Problem: which of 16 crystals of space group P-6m2 has a formation energy of -1.5223 eV/atom within 0.0600 eV/atom? The formation energy is calculated one candidate at a time with PBEsol in VASP. For each candidate, the mean nearest-neighbour distance is available from earlier calculations. The values are these:

```
candidate   mean nearest-neighbour distance (Å)
MgNi4Si2Pb                                 2.41
GeSnO4                                     1.77
Ta2MoCN2                                   2.19
Ag3IBr2                                    2.88
CoW6Mo                                     2.71
ScAlN2                                     2.03
Co3Ru                                      2.45
Mn3Pt2Mo3                                  2.57
Na2SnPbO4                                  2.17
BiSbTe4                                    3.11
Pb3TeSe2                                   3.03
Hf2CN                                      2.25
Ni2BiSb                                    2.57
Na6SeC                                     2.66
Ta4VN5                                     2.18
Eu2CuAgP2                                  2.63
```

Rule from earlier results, limited to crystals of space group P-6m2: a larger mean nearest-neighbour distance mostly goes with a higher formation energy. This rule guides the choice. Calculation begins with Na2SnPbO4, which gives -1.3789 eV/atom. Too high. Next: ScAlN2, with a smaller mean nearest-neighbour distance (2.03 Å). Result: -1.5331 eV/atom. This crystal is the one sought, and the search ends after two runs.